**Finding the biaxial strain in the (11-20) plane at which GaN (wurtzite) reaches a target mean nearest-neighbour distance**

We look for the biaxial strain in the (11-20) plane that brings the mean nearest-neighbour distance of GaN (wurtzite) to 1.9517 Å (tolerance 0.0020 Å), using PBE+D3 in VASP. Runs are possible only at -1.6, -0.8, 0, +0.8 and +1.6 %.

Starting at 0 %, the calculation returns 1.9571 Å. Because stretching a crystal usually moves its atoms apart, a value that is too high calls for a step toward −1.6 %. That run yields 1.9404 Å. A straight line through the last two runs reaches the target near −0.52 %. The nearest available setting is −0.8 %, which gives 1.9485 Å. The target, 1.9517 Å, falls between two neighbouring settings, −0.8 % and 0 %. Neither result lies within the tolerance, so no setting fits. −0.8 % comes nearest with 1.9485 Å. By linear interpolation, the target corresponds to about −0.50 %.